### Identifying a crystal with a given minimum optical phonon frequency among crystals of space group R3m

Which of the 17 crystals of space group R3m has a minimum optical phonon frequency of 64 cm⁻¹, within 4 cm⁻¹? To answer this, candidates were calculated one after another with PET-OMat-S+D3(BJ) in UPET.

Earlier calculations provide the volume per atom of each candidate. These are collected in the following table.

<table>
<tr><th>candidate</th><th>volume per atom (Å³)</th></tr>
<tr><td>GaBP2</td><td>15.56</td></tr>
<tr><td>GaSbTeSe2</td><td>25.21</td></tr>
<tr><td>AlGa4Sb5</td><td>28.87</td></tr>
<tr><td>Y2ScInN4</td><td>13.14</td></tr>
<tr><td>Cd2PI</td><td>31.20</td></tr>
<tr><td>HgPbTe2</td><td>37.24</td></tr>
<tr><td>Mg2PBr</td><td>26.43</td></tr>
<tr><td>YAgTeSe</td><td>25.51</td></tr>
<tr><td>Y2ScAlN4</td><td>12.02</td></tr>
<tr><td>Y2ScGaN4</td><td>12.35</td></tr>
<tr><td>Zn2BeS3</td><td>17.60</td></tr>
<tr><td>CdSnS2</td><td>27.37</td></tr>
<tr><td>Cd4HgS5</td><td>25.34</td></tr>
<tr><td>InAlSb2</td><td>31.98</td></tr>
<tr><td>Al2Ga2InSb5</td><td>30.15</td></tr>
<tr><td>ScSb3Te3Se3</td><td>28.19</td></tr>
<tr><td>InSbTe2S</td><td>28.37</td></tr>
</table>

In previous work on crystals of space group R3m, crystals with a larger volume per atom were found for the most part to have a lower minimum optical phonon frequency. This observation informed the order in which candidates were examined. The search started with GaBP2, yielding 121 cm⁻¹. To lower the value, a candidate with a larger volume per atom was selected. AlGa4Sb5, with 28.87 Å³, gave 32 cm⁻¹. A linear estimate based on the two latest results puts the target near a volume per atom of 24.08 Å³. The nearest remaining candidate is GaSbTeSe2, with 25.21 Å³, which yielded 43 cm⁻¹. Joining the last two results by a straight line gives a volume per atom of approximately 18.22 Å³ for the target. The candidate nearest to this, Zn2BeS3 (17.60 Å³), returned 63 cm⁻¹. This crystal thus satisfies the target of 64 cm⁻¹ and concludes the search.